**Target lattice parameter c for Al3GaAs3P (Pm): search over share of As replaced by Sb**

This search targets a lattice parameter c of 6.9173 Å, within 0.0200 Å, for Al3GaAs3P (Pm), varying the share of As replaced by Sb. All runs use PBEsol in CP2K. Calculations are available only at the following settings: 0, 33.3, 66.7 and 100 %.

A first calculation at 66.7 % gives 7.2092 Å.

The value is too high. One run does not indicate the direction, so a second run follows at 33.3 %, giving 7.0697 Å.

The last change moved toward the target but fell short, so the next run is at 0 %, further in the same direction. It gives 6.9102 Å.

The deviation from the target is within the tolerance. The search therefore ends.